The question for CsCu2Br3 (Cmcm) is this: at which strain along [010] under uniaxial stress does its volume per atom come to 29.438 Å³, within 0.010 Å³? Calculations with r2SCAN in VASP 6.6.1 will tell us. The calculations, however, can be carried out only at -1, -0.5, 0, +0.5 and +1 %, so any answer has to come from among these settings.

At -1 %, the first calculation gives a value of 29.233 Å³. So far the result is too low. Physics tells us that stretching a crystal usually gives it more volume, and following that hint we move to 0 %, where the value comes out at 29.372 Å³. A straight line through the last two runs reaches the target at about +0.47 %. The nearest available setting is +0.5 %, which gives 29.443 Å³. That falls within the tolerance, so no further runs are needed, and the search is complete after three runs.